# Strain along [0001] under uniaxial stress as a means of fixing the transverse strain of B5As2P3 (R3m)

This experiment determines, with PBEsol in Quantum ESPRESSO, the strain along [0001] under uniaxial stress at which B5As2P3 (R3m) has a transverse strain within 0.03 % of −0.13 %. No setting other than -3, -1.5, +1.5 and +3 % can be used in the runs.

An initial run at +3 % returns −0.27 %. At this stage the result is too low, and a crystal that is stretched in one direction usually shrinks across it. Setting +1.5 % is therefore run next. It gives −0.14 %. The value is within the tolerance, which ends the search after two runs.